The aim is to find, by calculation with PBEsol0 in VASP 6.6.1, the biaxial strain in the (001) plane for which the minimum direct gap of Ba3ZrTi2O9 (P4/mmm) equals 4.099 eV within 0.005 eV. Before these calculations, all structures were relaxed with PBEsol. Calculations are available at -3.6, -2.4, -1.2 and 0 % and at no other settings.

A first calculation is made at 0 % and returns 4.059 eV. The first run was placed at one end of the range of settings, and its result came out too low. Only settings on one side are left to try, so the search moves to -2.4 %, which gives 4.132 eV. A linear estimate from the last two results puts the target near -1.3 %. The closest setting that can be used is -1.2 %, where the result is 4.097 eV. This lies within the tolerance of the target, and the search ends after three runs.

For reference, the table below lists every run in the sequence in which it was made.

| strain (%) | minimum direct gap (eV) |
|---|---|
| 0 | 4.059 |
| -2.4 | 4.132 |
| -1.2 | 4.097 |